Using PBE in ABINIT 10.8.3, we search for the pressure that gives AlGaIn2N4 (P3m1) a band gap of 0.693 eV, within a tolerance of 0.010 eV. Calculations can be done at 0, 3, 6, 9 and 12 GPa and at no other settings.

Our first calculation is at 0 GPa, and it gives 0.522 eV. We started at the edge of the range and landed too low. From here the search can only go one way, so we try 3 GPa. This gives 0.586 eV. A straight line through the last two runs reaches the target at about 8.0 GPa. The nearest available setting is 9 GPa, and it gives 0.693 eV. That is within the tolerance, so the search ends here after three runs.

The following table gathers the runs discussed above and keeps the order in which they were run.

| pressure (GPa) | band gap (eV) |
|---|---|
| 0 | 0.522 |
| 3 | 0.586 |
| 9 | 0.693 |